Finding the crystal among crystals that contain molybdenum with the wanted density of states near the Fermi level

The task is to pick out, from 11 crystals that contain molybdenum, one with a density of states near the Fermi level of 0.494 states/eV per atom within 0.020 states/eV per atom. The candidates are calculated singly with SCAN in GPAW. Here is the mean atomic mass of each candidate, which we already know:

\begin{tabular}{lrr}
\hline
candidate & structure & mean atomic mass (u) \\
\hline
NbMo & Cmmm & 94.4 \\
AlMoGe & P3\_212 & 65.2 \\
MoC & WC type & 54.0 \\
CoMo2 & fluorite & 83.6 \\
ZrMoN2 & P-6m2 & 53.8 \\
HfMoP2 & P-3m1 & 84.1 \\
NiMo3 & Cu3Au type & 86.6 \\
ReMoP2 & P-3m1 & 86.0 \\
HfMoN2 & P-6m2 & 75.6 \\
MoGe3 & Pm-3n & 78.5 \\
MoP & WC type & 63.5 \\
\hline
\end{tabular}

In earlier results for crystals that contain molybdenum, those with a higher mean atomic mass have tended to show a higher density of states near the Fermi level, and we use that to choose the next candidate.

1. The first candidate is CoMo2, and it gives 1.193 states/eV per atom.
2. The result is above the target, so the next pick has a lower mean atomic mass. That is ZrMoN2, with 53.8 u, and it gives 0.200 states/eV per atom.
3. A linear estimate from the last two results points to a mean atomic mass near 62.6 u. The nearest remaining candidate is MoP (63.5 u), which gives 0.355 states/eV per atom.
4. Drawing a straight line through the two latest results, the target should sit at a mean atomic mass of roughly 72.2 u. Among those left, HfMoN2 is nearest at 75.6 u. Its result is 0.227 states/eV per atom.
5. The rule of thumb did not hold for HfMoN2, whose result is further from the target. Other factors besides the mean atomic mass play a part, so we keep going. To bring the value up to the target, we chose a crystal with a higher mean atomic mass, namely MoGe3 at 78.5 u. The result is 0.484 states/eV per atom.

So this is the crystal we were looking for, and the search ends after five runs.